The goal is a strain normal to the plane of 1.04 % for Nb3Au2 (I4/mmm), within 0.10 %, by adjusting the biaxial strain in the (001) plane. The runs below were done with PBEsol in Quantum ESPRESSO. Runs can be set up at -1, -0.5, +0.5 and +1 %, but not at any setting other than these.

The first run, at −0.5 %, gives 0.49 %.

The value so far is too low. Since a crystal that is stretched in a plane usually gets thinner across it, the next setting to try is −1 %, which gives 1.02 %. That falls within the tolerance around the target, which ends the search.